### Worked example: a target formation energy among crystals of space group P-3m1

Find, among 13 crystals of space group P-3m1, one with a formation energy of -2.246 eV/atom within 0.100 eV/atom. Each candidate is calculated in turn with SevenNet-l3i5 in SevenNet 0.13.0.

The candidates, with their known mean atomic mass:

| candidate | mean atomic mass (u) |
|---|---|
| Sr3Zr2NbO9 | 45.48 |
| TiTaAlC | 66.95 |
| LaAl2Pb2 | 121.45 |
| TiWN2 | 64.93 |
| HfNbC2 | 73.85 |
| Ba2SrHf3O9 | 69.45 |
| Cu5Pt | 85.47 |
| Pt2Si3 | 94.88 |
| SrCd2F6 | 47.38 |
| MnCdTe2 | 105.64 |
| Cu2Pt | 107.39 |
| LuGa2InO6 | 52.52 |
| Cs3Ta2NbO9 | 66.50 |

Guide: in earlier results for crystals of space group P-3m1, the formation energy is mostly higher where the mean atomic mass is higher.

We start with HfNbC2: -0.366 eV/atom. Too high, so the next pick has a lower mean atomic mass: Sr3Zr2NbO9, 45.48 u, giving -3.024 eV/atom. A linear estimate places the target at about 53.78 u in mean atomic mass. Of the remaining crystals, LuGa2InO6 (52.52 u) is nearest. Result: -2.247 eV/atom. Its value matches -2.246 eV/atom within the tolerance, so this is the crystal looked for.